## Finding the share of Mg replaced by Be that gives MgSe (zinc blende) a chosen lattice thermal conductivity at 300 K

We want to know the share of Mg replaced by Be at which MgSe (zinc blende) has a lattice thermal conductivity at 300 K of 11.3 W/(m K), to within 1.0 W/(m K). The runs below were done with PET-OMAD-S in UPET. Results can be looked up for the settings 0, 25, 50, 75 and 100 %, but not for any intermediate setting.

At 100 %, the first run gives 110.0 W/(m K). With the first run at the edge of the range and its value too high, there is just one direction left. We continue with 75 % and obtain 27.3 W/(m K). The step helped but did not reach the target, so we continue in the same direction to 25 %. The result is 14.3 W/(m K). We are closer but not yet there, so the next run goes further, to 0 %, and gives 11.8 W/(m K). This is within the tolerance, so the search stops here.

The following table gathers the runs discussed above and keeps the order in which they were made.

| share replaced (%) | lattice thermal conductivity at 300 K (W/(m K)) |
|---|---|
| 100 | 110.0 |
| 75 | 27.3 |
| 25 | 14.3 |
| 0 | 11.8 |